Our target is a minimum direct gap of 2.332 eV for SnPbO2 (P4mm), with a tolerance of 0.010 eV. The setting we vary is the strain along [001] under uniaxial stress, and each run uses HSE06@PBE in GPAW. The relaxation of the structures was carried out with PBE+D3(BJ), before the calculations reported here. Runs are limited to -2, -1, 0, +1 and +2 %, and no other setting can be chosen.

We start at 0 % and obtain 2.385 eV. The value is too high. With only one run we cannot tell the direction, so we try +1 % next and get 2.434 eV. A straight line through the last two runs reaches the target at about -1.1 %. The nearest setting available is -1 %, which gives 2.336 eV. With that, the target is reached within the tolerance and the workflow stops.